Which pressure gives Ni4Si3Ge (P2_1) a density of 6.98 g/cm³, within 0.01 g/cm³? Runs with PBEsol in VASP 6.6.1 settle it. You can run the calculation at 0, 2, 4, 6 and 8 GPa, but at no other setting.

Starting point: 0 GPa, giving 6.69 g/cm³. The current result is too low. Because pressure raises the density, the step goes to 2 GPa. It gives 6.77 g/cm³.

From a straight line through the last two points, the target lies at about 7.3 GPa. At 8 GPa, the nearest available setting, the run gives 6.98 g/cm³. That meets the target 6.98 g/cm³ within the tolerance. Search complete after three runs.

The following table gives every run described above, listed in the order of execution.

```
pressure (GPa)  density (g/cm³)
0                          6.69
2                          6.77
8                          6.98
```